Goal of this workflow: a volume per atom of 12.834 Å³ (within 0.050 Å³) for SrSc2SnO6 (R32), reached by adjusting the pressure. Each run is a PBE calculation in GPAW 26.7.0. Calculations are possible at 0, 4, 8 and 12 GPa, and at no other settings.

At 0 GPa, the first calculation comes out at 13.247 Å³. We know that pressure lowers the volume per atom. With the current value too high, the workflow steps to 4 GPa and obtains 12.817 Å³.

Since the value is within the tolerance, the workflow stops at this point. For exactly 12.834 Å³, interpolation between the runs gives a setting of roughly 3.84 GPa.